## How to pick, from films with (11-20) faces, a crystal with a given ionisation energy

Here we search among 10 films with (11-20) faces for a crystal with an ionisation energy of 4.94 eV, give or take 0.07 eV. Each candidate is calculated separately with PBEsol in Quantum ESPRESSO 7.5. The band gap of each candidate is already known from earlier calculations, and the table below lists it.

| candidate | crystal structure | film | band gap (eV) |
|---|---|---|---|
| SiC(11-20) | wurtzite | 6.2 Å, H-capped | 3.264 |
| Ga2InP3(11-20) | P3m1 | 5.9 Å | 0.437 |
| In2SbAs(11-20) | R3m | 4.4 Å | 1.252 |
| CaPbS2(11-20) | R-3m | 8.1 Å | 1.853 |
| SrAl2InSb(11-20) | P3m1 | 4.5 Å | 0.539 |
| Zn2SeS(11-20) | R3m | 5.8 Å | 2.109 |
| Mg3ZnO4(11-20) | R-3m | 4.5 Å | 0.684 |
| Cd2SeS(11-20) | – | 8 Å, Se at the surface | 1.783 |
| Zn2CdSe3(11-20) | P3m1 | 4.1 Å | 2.180 |
| K4ZnAs2(11-20) | R-3m | 14.2 Å | 0.410 |

A helpful pattern comes from earlier results for films with (11-20) faces: when the band gap is larger, the ionisation energy is mostly higher too. We use this to decide where to look.

To get started, we calculate Cd2SeS(11-20) and obtain 5.95 eV. Since the result is too high, the next candidate should have a smaller band gap. SrAl2InSb(11-20), at 0.539 eV, gives 4.01 eV. Estimate by straight line: band gap ≈ 1.135 eV. Next In2SbAs(11-20) (1.252 eV): 4.96 eV. Since this result falls within the tolerance, we have found the crystal that matches 4.94 eV, after three runs.